# Matching a required minimum optical phonon frequency within crystals that contain silicon

We calculate the minimum optical phonon frequency of 16 crystals that contain silicon one by one with PBE+D3 in CP2K until one lands within 6.0 cm⁻¹ of 53.8 cm⁻¹.

Each candidate's mean atomic mass is already known and appears below.

| candidate | structure | mean atomic mass (u) |
|---|---|---|
| CaGaSiH | P3m1 | 35 |
| SiC | R-3m | 20 |
| SiPbP2 | P3m1 | 74 |
| SnSiO4 | Cmmm | 35 |
| SiSn3C4 | P-43m | 54 |
| SiGe9 | I-4m2 | 68 |
| SiSb2 | Pa-3 | 91 |
| GeSiC2 | R3m | 31 |
| CdSiN2 | R3m | 42 |
| Si3C5 | P-43m | 18 |
| SiO2 | R32 | 20 |
| SiPb3 | P3m1 | 162 |
| BaSi2 | CdI2 type | 64 |
| SiPbC2 | P6_3mc | 65 |
| SiGe | R-3m | 50 |
| SiSnC2 | P6_3mc | 43 |

Earlier results show a trend within crystals that contain silicon. A higher mean atomic mass mostly comes with a lower minimum optical phonon frequency, which points to the next candidate.

The first candidate is SiC, with a minimum optical phonon frequency of 204.0 cm⁻¹. The result exceeds the target. We move to a higher mean atomic mass and take SiPbP2 (74 u), which yields 60.7 cm⁻¹. To bring the value down, we pick a crystal with a higher mean atomic mass, SiSb2 at 91 u. It gives 56.8 cm⁻¹. With 56.8 cm⁻¹, SiSb2 satisfies the target of 53.8 cm⁻¹. We stop after three runs.